### Screening crystals of space group R-3m that contain nitrogen for a target basal-plane thermal expansion coefficient at 300 K

Which of 15 crystals of space group R-3m that contain nitrogen has a basal-plane thermal expansion coefficient at 300 K of 10.7 ×10⁻⁶/K? A deviation of up to 0.3 ×10⁻⁶/K is accepted. The basal-plane thermal expansion coefficient at 300 K is computed with PET-OMAD-S in UPET, for one crystal after another.

The following table lists the shear modulus of each candidate. These values come from earlier calculations.

```
candidate  shear modulus (GPa)
Al2PN                       54
ScGaN2                      97
ZrTiN2                     135
ZnGeN2                     103
ZrHfN2                     143
YSc2InN4                   114
YScIn2N4                    89
Sc2GaInN4                   88
ScGaIn2N4                   95
Sr2NCl                      31
Y2ScAlN4                   107
GaInN2                      89
Sr2IN                       26
CdGeN2                      73
GaAlN2                     160
```

Earlier results cover crystals of space group R-3m that contain nitrogen. They show that a higher shear modulus mostly comes with a smaller basal-plane thermal expansion coefficient at 300 K. The workflow uses this to pick candidates.

The search begins with GaAlN2, which gives a basal-plane thermal expansion coefficient at 300 K of 9.3 ×10⁻⁶/K. This result is too low. The next candidate therefore has a lower shear modulus. It is ZrHfN2, with a shear modulus of 143 GPa. Its result is 8.9 ×10⁻⁶/K. The result for ZrHfN2 moved away from the target, against the rule of thumb. So the shear modulus is not all that counts. The search continues. Since the value is too low, the next crystal needs a lower shear modulus. ZrTiN2 has a shear modulus of 135 GPa. Its calculated value is 8.1 ×10⁻⁶/K. The rule of thumb fails for ZrTiN2, whose result moved away from the target. This shows that the shear modulus does not explain everything. The search proceeds. Since the value is too low, the next crystal needs a lower shear modulus. YSc2InN4 has a shear modulus of 114 GPa. Its calculated value is 10.6 ×10⁻⁶/K. Its result matches the target of 10.7 ×10⁻⁶/K within the tolerance. This crystal is the one sought.